The question here is at which strain along [100] under uniaxial stress the uniaxial stress of AgMo (Cmmm) reaches -0.7 GPa, within 0.1 GPa. We answer it with PBEsol calculations in VASP 6.6.1. Keep in mind that runs are possible only at -3, -1.5, +1.5 and +3 %, and at no other setting.

The first run is at -3 %, and it gives -1.3 GPa.

The result is too low. It helps to recall that more stretching needs more tensile stress. Following that, we try -1.5 %, which gives -0.7 GPa. This is close enough to -0.7 GPa, and we can stop after two runs.